### Target band gap search across films that contain zinc

Which of 11 films that contain zinc reaches a band gap of 0.548 eV, within 0.070 eV? We compute candidates one by one using WC in SIESTA.

Earlier calculations give the mean nearest-neighbour distance for each candidate, listed in the table below.

| candidate | crystal structure | film | mean nearest-neighbour distance (Å) |
|---|---|---|---|
| ZnSnF6(10-10) | R-3 | 7.6 Å | 1.96 |
| ZnNi(110) | P4/mmm | 11.5 Å | 2.45 |
| MgZn2N2(11-20) | P-3m1 | 6.6 Å | 1.90 |
| Rb2BaZn6Sn6(100) | – | 7 Å, Rb at the surface | 2.89 |
| Zn2TeS(11-20) | R3m | 6.1 Å | 2.39 |
| ZnSnTeC(11-20) | R3m | 7.6 Å | 2.20 |
| MgZnPb2(100) | – | 11 Å, Zn at the surface | 3.06 |
| NaZnSb(100) | P4/nmm | 4.4 Å | 2.77 |
| Mg3ZnSn2O6(100) | – | 13 Å, Sn at the surface | 2.10 |
| Mg5ZnO6(100) | – | 13 Å, Mg at the surface | 2.11 |
| Mg3ZnCu2O6(100) | – | 13 Å, Cu at the surface | 2.11 |

The choice follows a trend from earlier results: in films that contain zinc, the mean nearest-neighbour distance and band gap mostly move in opposite directions, so a larger mean nearest-neighbour distance points to a smaller band gap.

First candidate: Rb2BaZn6Sn6(100). Its band gap comes out at 0.000 eV. Since the value is too low, we try ZnNi(110), which has a smaller mean nearest-neighbour distance (2.45 Å). Result: 0.000 eV. Too low. We pick ZnSnTeC(11-20) with a smaller mean nearest-neighbour distance of 2.20 Å and obtain 0.553 eV. This is the crystal we want, and the search ends.